## Finding the shear strain between [110] and [001] that sets the minimum direct gap of AlAs (zinc blende)

At which shear strain between [110] and [001] does the minimum direct gap of AlAs (zinc blende) reach 2.650 eV, within 0.020 eV? Calculations with HSE06@PBE in GPAW answer this. These calculations start from structures relaxed with a different method, PBEsol. Only the values 0, +2.25, +4.5 and +6.75 % can be sampled in the calculations.

At 0 %, the first run gives 2.773 eV. Run one used the outermost setting, and the value came out too high. The remaining settings are all on one side. The search moved to +4.5 %. This run gave 2.508 eV. A linear estimate from the last two runs puts the target near +2.1 %. The closest setting is +2.25 %. It gives 2.659 eV. The result is within the tolerance, so the search stops. In total we made three runs.